# Search among crystals of the ReO3 type for a given maximum zone-centre phonon frequency without LO shift

Among 8 crystals of the ReO3 type, a crystal with a maximum zone-centre phonon frequency without LO shift of 754.6 cm⁻¹ is sought, within a tolerance of 10.0 cm⁻¹. Each candidate is calculated in turn, with r2SCAN in the unnamed plane-wave code.

From previous calculations, the following values of the volume per atom are known for the candidates.

| candidate | volume per atom (Å³) |
|---|---|
| OsO3 | 13.0 |
| Na3N | 26.1 |
| Au3N | 19.6 |
| Li3N | 14.4 |
| ReO3 | 13.1 |
| Cu3As | 23.2 |
| MoO3 | 13.6 |
| Cu3P | 20.4 |

Previous results for crystals of the ReO3 type point to an opposing tendency, namely that a larger volume per atom mostly accompanies a lower maximum zone-centre phonon frequency without LO shift. This informs the choice.

Starting with MoO3, the result was 527.0 cm⁻¹. Too low. Following the rule of thumb, OsO3 was chosen next for its smaller volume per atom of 13.0 Å³, and it gave 750.9 cm⁻¹. The result matches the target of 754.6 cm⁻¹, so this is the crystal that was looked for. The search took two runs.